## Search over strain along [0001] under uniaxial stress for a set volume per atom of GaAlN2 (P3m1)

Question: at which strain along [0001] under uniaxial stress does the volume per atom of GaAlN2 (P3m1) reach 10.98 Å³, within 0.02 Å³? Calculations with SCAN in GPAW are used to find out. The available settings are -2.4, -1.2, 0, +1.2 and +2.4 %, and no others can be run.

First run at 0 %: 11.06 Å³.
So far the value is too high. Known from physics: stretching a crystal usually gives it more volume. Next run uses -1.2 % and gives 10.98 Å³.
Close enough to 10.98 Å³. Stopped after two runs.